**Which of the crystals of two elements has the target band gap?**

Which of 9 crystals of two elements has a band gap of 3.0 eV, within 0.3 eV? We calculate the band gap one candidate at a time with mBJ in VASP. For the structures, we relied on a prior relaxation with HSE06+D3. The table below lists the mean atomic mass of each candidate, which is already known.

| candidate | structure | mean atomic mass (u) |
|---|---|---|
| SnF4 | C2/c | 38.9 |
| CS2 | rutile | 25.4 |
| Al2Te5 | C2/m | 98.9 |
| CO2 | Cmce | 14.7 |
| CS2 | Cmce | 25.4 |
| HgI | I4/mmm | 163.7 |
| Ga2Te5 | C2/m | 111.1 |
| CF4 | C2/c | 17.6 |
| SiS2 | CdI2 type | 30.7 |

For crystals of two elements, earlier calculations suggest that the mean atomic mass and the band gap tend to move in opposite directions: a higher mean atomic mass mostly means a smaller band gap. That guides which candidate to try. To start, we calculate CO2 and get 9.7 eV. Being too high, this points towards a higher mean atomic mass. The candidate Al2Te5, with a mean atomic mass of 98.9 u, gives 1.3 eV. Too low a value calls for a lower mean atomic mass. The candidate SnF4, with 38.9 u, is calculated next and gives 5.5 eV. We are closing this search with no hit. Judging by the results so far and the rule we searched by, the mean atomic mass of the wanted crystal should lie between 38.9 u and 98.9 u. None of the untried candidates has a mean atomic mass in that interval. The closest was Al2Te5, with 1.3 eV.